# Selecting from crystals of space group Fmm2 that contain molybdenum on the basis of density

Which of 10 crystals of space group Fmm2 that contain molybdenum has a density of 16.482 g/cm³, within 0.300 g/cm³? To answer this, the density is calculated candidate by candidate at the MACE-MPA-0 level using MACE 0.3.16. For each candidate, the mean atomic mass is available in advance and is shown below.

| candidate | mean atomic mass (u) |
|---|---|
| Ta3Co2Mo | 126.11 |
| TiTaAl9Mo | 47.30 |
| VWMoSi6 | 55.47 |
| TiWMoSi6 | 55.13 |
| Ti3MoSi2 | 49.29 |
| V3MoSi2 | 50.82 |
| NbWMo3 | 112.92 |
| NbWMoSi6 | 60.13 |
| Ta2W2Mo | 165.11 |
| Ta3MoSi2 | 115.83 |

For crystals of space group Fmm2 that contain molybdenum, earlier data suggest that the density is mostly higher where the mean atomic mass is higher, which is used to direct the search.

The first candidate, V3MoSi2, gives a density of 6.322 g/cm³.

The result is below the target, so Ta2W2Mo, with a higher mean atomic mass of 165.11 u, is calculated next and gives 16.297 g/cm³.

This crystal therefore meets the criterion of 16.482 g/cm³, and the search concludes after two runs.